Screening crystals of space group P3m1 by effective hole mass

This search goes through 9 crystals of space group P3m1 looking for an effective hole mass of 0.306 mₑ within 0.060 mₑ. The effective hole mass of each candidate comes from a separate r2SCAN calculation in Quantum ESPRESSO. Before these calculations, the crystal structures had been relaxed with PBEsol.

For reference, the candidates and their band gaps from earlier calculations are:

| candidate | band gap (eV) |
|---|---|
| ZnSiCS | 1.7 |
| MgCd2S3 | 2.0 |
| MgBeHgS3 | 1.6 |
| ScAlP2 | 2.0 |
| KLiS2 | 1.7 |
| NaLiS2 | 1.5 |
| MgCdHgS3 | 1.0 |
| YAlN2 | 2.2 |
| RbLiS2 | 1.8 |

For crystals of space group P3m1, earlier calculations suggest that band gap and effective hole mass tend to rise together. The choice of the next candidate follows this trend.

1. Our first calculation is for ZnSiCS, with a result of 0.565 mₑ.
2. That is too high, so we move to a crystal with a smaller band gap: NaLiS2, at 1.5 eV. It gives 1.367 mₑ.
3. The result for NaLiS2 moved away from the target, against the rule of thumb, so band gap is clearly not the only thing that matters. We need to come down, so we try MgCdHgS3, whose band gap of 1.0 eV is smaller. The calculation gives 0.314 mₑ.

The result lies within the tolerance, which makes this crystal the answer.